At which strain along [110] under uniaxial stress does the volume per atom of BP (zinc blende) reach 11.41 Å³, within 0.01 Å³? Calculations with r2SCAN in GPAW 26.7.0 answer this. Calculations are available only at -3, -2, -1 and 0 %.

The first run, at -2 %, gives 11.50 Å³. So far the result is too high, and stretching a crystal usually gives it more volume. The search therefore continues with -3 %, giving 11.41 Å³. The search therefore ends, since the result is within the tolerance.